The density of states near the Fermi level of Fe3OsB4 (Pm) should reach 0.685 states/eV per atom within 0.005 states/eV per atom. The biaxial strain in the (001) plane is varied to find the point. Method: PBE, program: VASP. The choice is limited to -1, 0, +1 and +2 %. Runs at other settings are not possible.

The search starts at 0 %, which gives 0.717 states/eV per atom. This is too high. One run does not show which way to go, so a second run is made at +1 %. It gives 0.746 states/eV per atom. Drawing a straight line through the two latest runs points to about −1.1 %. So the next run is at −1 %, which gives 0.687 states/eV per atom. The target was 0.685 states/eV per atom. This result is within the tolerance. No further runs are needed.